Determination of the strain along [001] under uniaxial stress that gives BeCl2 (Ibam) a prescribed minimum direct gap

This entry determines the strain along [001] under uniaxial stress at which BeCl2 (Ibam) attains a minimum direct gap of 6.47 eV, within a tolerance of 0.01 eV. The calculations use rev-vdW-DF2 and were run in VASP 6.6.1. It should be understood that results can be obtained solely at 0, +1.5, +3 and +4.5 %.

At 0 %, the starting point, the result is 6.57 eV. The next run uses +1.5 % and gives 6.54 eV. It was chosen because the first run, at a setting at one end of the range, had given a value that was too high, which left only settings on one side. On a linear estimate from the preceding two runs, the target should be met near +5.0 %. The next run is at +4.5 %, the nearest setting available, and gives 6.38 eV. A straight line through the last two runs reaches the target at about +2.8 %. The nearest available setting is +3 %, which gives 6.47 eV. The result is thus close enough to the target, and the search is complete after four runs.